To find which of 11 carbon interstitials reached a defect formation energy of 1.863 eV, within 0.100 eV, candidates were calculated singly with PET-OMAD-S in UPET. Below are the candidates together with their maximum shift of a host atom, as found in earlier calculations.

\begin{tabular}{lrrr}
\hline
candidate & crystal structure & defect & max. shift of a host atom (Å) \\
\hline
ScTaH2 & Pmmm & C interstitial, cell of 33 atoms & 0.20 \\
BaIr2B2 & I4/mmm & C interstitial, cell of 26 atoms & 0.52 \\
ZrHfTiN3 & P3m1 & C interstitial, cell of 25 atoms & 1.28 \\
ZrAl3 & I4/mmm & C interstitial, cell of 41 atoms & 0.16 \\
Ge & R-3 & C interstitial, cell of 33 atoms & 0.75 \\
Si4GeC3 & P-43m & C interstitial, cell of 33 atoms & 1.87 \\
Ta2C & CdI2 type & C interstitial, −1.5\% biaxial strain in the (0001) plane, cell of 28 atoms & 0.15 \\
Ba & bcc & C interstitial, cell of 33 atoms & 0.57 \\
Ti5Se4 & I4/m & C interstitial, cell of 28 atoms & 0.88 \\
TiVC2 & R-3m & C interstitial, cell of 29 atoms & 0.47 \\
WMo5 & P4/mmm & C interstitial, cell of 25 atoms & 0.36 \\
\hline
\end{tabular}

For carbon interstitials, earlier results suggested that a larger maximum shift of a host atom usually meant a higher defect formation energy, so the search followed that lead. The calculation for the C interstitial in BaIr2B2, the first candidate, gave 0.467 eV. The value was too low, pointing to a larger maximum shift of a host atom. The next candidate, the C interstitial in ZrHfTiN3 with 1.28 Å, gave 4.319 eV. Joining the last two results with a straight line suggested a maximum shift of a host atom near 0.80 Å. The C interstitial in Ge, at 0.75 Å, was the nearest remaining choice and gave 2.798 eV. With the result too high, the next pick was the C interstitial in Ba, whose maximum shift of a host atom was smaller at 0.57 Å. It gave 1.855 eV. This crystal met the target, and the search ended there.